**A search among crystals of space group Pm-3m for a chosen density**

This search looks among 9 crystals of space group Pm-3m for a density of 5.58 g/cm³ within 0.20 g/cm³. Candidates are taken one by one, and each is calculated with RPBE in VASP 6.6.1.

Each candidate is listed with its mean atomic mass, which is known beforehand.

| candidate | mean atomic mass (u) |
|---|---|
| B | 10.81 |
| Zn | 65.38 |
| Ag | 107.87 |
| Y | 88.91 |
| Ca | 40.08 |
| Na | 22.99 |
| Se | 78.97 |
| Sr | 87.62 |
| Sb | 121.76 |

Earlier results for crystals of space group Pm-3m show that those with a higher mean atomic mass mostly have a higher density, and we use this to guide the choice.

Starting with Ag, we obtain 8.16 g/cm³. The result is too high. Going to a lower mean atomic mass leads us to Zn (mean atomic mass 65.38 u), with a result of 5.65 g/cm³. With this result inside the tolerance, the search stops here, after two runs.